The task: find one of 14 crystals of space group Pmm2 whose density is 8.6 g/cm³, within 0.3 g/cm³. We calculate candidates one by one with PET-OMAD-S in UPET. For all candidates the mean atomic mass is known in advance. Here it is:

```
candidate,mean atomic mass (u)
Zn3Ni3Ge2,64.7
Lu2In3Sn3,131.3
CdAg5Ge2,99.6
AlInBiAs,106.4
Al8SbAs6P,51.1
MgZnP2C2,29.3
Ta2NbVC4,69.2
ScAgTeS,78.1
Al4SbAs2P,51.3
Hf5W3Si6Ge2,109.9
GaIn3SbAs3,95.1
ZrTaSiGe,93.2
Al5GaP6,32.5
Ti5Nb,55.4
```

For crystals of space group Pmm2, earlier results link the two properties: when the mean atomic mass is higher, the density is mostly higher. We choose candidates with this in mind. First we calculate Ta2NbVC4. We get 11.0 g/cm³. The result lies above the target. The next candidate needs a lower mean atomic mass. We take Al8SbAs6P (51.1 u) and get 3.6 g/cm³. The linear estimate gives a mean atomic mass of about 63.3 u. Of the crystals left, Zn3Ni3Ge2 lies nearest, at 64.7 u. We get 8.6 g/cm³. So this crystal is the one we want. The search ends.